With PBEsol in the unnamed code, 15 crystals that contain thallium are calculated one at a time until a formation energy within 0.080 eV/atom of −2.144 eV/atom is found.

Known mean atomic mass of the candidates:

| candidate | structure | mean atomic mass (u) |
|---|---|---|
| InTlTe5 | C2 | 136.7 |
| TlBiS2 | P-6m2 | 119.4 |
| TlAgSe2 | I-42d | 117.5 |
| YTlAgAuO4 | P3m1 | 82.8 |
| Y2TlCuS4 | Cmcm | 71.7 |
| InTlS2 | P6_3/mmc | 95.8 |
| Tl2ICl | Amm2 | 142.8 |
| TiTl2F6 | P-3m1 | 63.4 |
| InTlS2 | I222 | 95.8 |
| InTlTe2 | I4/mcm | 143.6 |
| LiTaTlP3 | Ama2 | 80.9 |
| GaTlCu2S4 | I-42m | 66.2 |
| In2TlP3 | P3m1 | 87.8 |
| TlBiS2 | P6_3/mmc | 119.4 |
| YTlO3 | R32 | 68.3 |

Earlier work on crystals that contain thallium shows that a higher mean atomic mass is mostly found together with a higher formation energy, and this is used to direct the search.

Candidate 1: LiTaTlP3. Result: −0.144 eV/atom. The result exceeds the target. The next candidate therefore has a lower mean atomic mass: TiTl2F6 (63.4 u), which gives −2.740 eV/atom. A straight line through the last two results puts the target at a mean atomic mass of about 67.4 u. Of the remaining candidates, YTlO3 (68.3 u) comes nearest, and it gives −2.126 eV/atom. This crystal meets the target of −2.144 eV/atom, which concludes the search after three runs.